Which of 9 films that contain cadmium has an ionisation energy of 5.88 eV, within 0.02 eV? To answer this, the ionisation energy was calculated one candidate at a time using PBE+D3 in SIESTA.

The band gap of each candidate is already known from earlier calculations and is listed in the table below.

| candidate | crystal structure | film | band gap (eV) |
|---|---|---|---|
| CdSO4(100) | Pmn2_1 | 6.6 Å | 2.64 |
| CdHgTeS(11-20) | R3m | 6.6 Å | 1.22 |
| CdS(110) | zinc blende | 8.2 Å | 1.86 |
| Cd4SeS3(010) | Cm | 6.4 Å | 2.11 |
| MgZn3CdSe5(11-20) | R3m | 4.1 Å | 2.70 |
| CdO(110) | zinc blende | 3.6 Å | 1.18 |
| CdHgSeS(11-20) | R3m | 6.4 Å | 1.32 |
| ZnCdTeSe(11-20) | R3m | 6.4 Å | 1.64 |
| Cd2PI(11-20) | R3m | 6.5 Å | 1.64 |

For films that contain cadmium, earlier results indicate that a larger band gap usually goes together with a higher ionisation energy. This helped in deciding which candidate to try.

The search begins with CdSO4(100), for which the calculation gives 7.43 eV. Since the result is too high, I chose a crystal with a smaller band gap next, namely CdHgSeS(11-20) (1.32 eV), and it gives 5.59 eV. The value is below the target, so the search moves to a candidate with a larger band gap. This is ZnCdTeSe(11-20), whose band gap is 1.64 eV, and it gives 5.42 eV. The value for ZnCdTeSe(11-20) moved away from the target instead of toward it, so the band gap is not the whole story, and further candidates were tried. Because the last result is too low, Cd4SeS3(010) was taken next, as its band gap of 2.11 eV is larger, and the calculation gives 5.88 eV. As this falls within the allowed deviation from 5.88 eV, this crystal is the one that was sought, and the search stopped here.